Exercise: which of 15 crystals of four elements has a formation energy of -1.4471 eV/atom, within 0.1000 eV/atom? The formation energy is calculated with vdW-DF-cx in SIESTA 5.4.2, one candidate at a time. The table lists the volume per atom for each candidate. These values come from earlier calculations.

| candidate | volume per atom (Å³) |
|---|---|
| NbPtIrMo5 (Pmm2) | 15.559 |
| InCuAgIr (Pmmm) | 15.595 |
| GaInSbN (Cm) | 20.615 |
| BaCaHf2O6 (Amm2) | 14.088 |
| InCuSn2O6 (R3) | 12.660 |
| ZrTaSi2Ge2 (C2) | 16.230 |
| Zn2Pb2As3P (C2) | 26.656 |
| AlGaCu2O4 (P-3m1) | 10.606 |
| ZrSn2Pb3O9 (Pmm2) | 14.298 |
| BaCaNb2O6 (Fm-3m) | 13.263 |
| Nb2NiRuSi2 (R-3m) | 16.250 |
| AlInPCl (R3m) | 23.319 |
| Zn2Si2As3P (C2) | 21.382 |
| Hf4TiSnS12 (P-1) | 21.167 |
| InAg9AuBi (Pm) | 18.457 |

What do earlier results tell us? For crystals of four elements, the formation energy is mostly higher when the volume per atom is larger. We pick candidates with this in mind.

The search begins with AlGaCu2O4, which gives -1.8017 eV/atom. This is too low. So we pick a crystal with a larger volume per atom: InCuSn2O6, with 12.660 Å³. It gives -1.4430 eV/atom. This crystal is the one we were looking for.